Which of 12 crystals with the zinc-blende structure has a formation energy of -0.328 eV/atom, within 0.070 eV/atom? The formation energy is calculated with TPSS in VASP 6.6.1, one candidate at a time. The table below lists the candidates together with their mean nearest-neighbour distance, as obtained in earlier calculations.

```
candidate,mean nearest-neighbour distance (Å)
BeO,1.6536
SiC,1.8899
AlAs,2.4714
VN,1.9276
AlSb,2.6881
GaAs,2.4740
BiSb,3.0847
InSb,2.8588
ScN,2.1198
InN,2.1832
InAs,2.6691
TaN,2.0588
```

Among crystals with the zinc-blende structure, those with a larger mean nearest-neighbour distance have mostly been found to have a higher formation energy as well. The choice is guided accordingly. The search is begun with AlAs, for which -0.492 eV/atom is obtained. The value falls short of the target. Next, GaAs is chosen for its larger mean nearest-neighbour distance (2.4740 Å), and -0.340 eV/atom is obtained. This crystal is accordingly taken as the one that was looked for, and no further crystals are examined.